The aim is to find the biaxial strain in the (001) plane at which the minimum direct gap of SiS2 (I-42d) reaches 3.85 eV, within 0.01 eV. This is determined with HSE06@PBE calculations in GPAW 26.7.0. All structures used here had previously been relaxed with PBEsol. Runs are available at -4.5, -3, -1.5 and 0 % and at no intermediate or further settings.

Starting at −3 %, the calculated value is 3.92 eV. Because the value is too high and one point does not give the direction, the next run is at −1.5 %. The result is 4.00 eV.

The straight line through the two most recent results crosses the target at about −4.3 %. At −4.5 %, the nearest setting available, the result is 3.84 eV. Since this is close enough to 3.85 eV, the search is complete.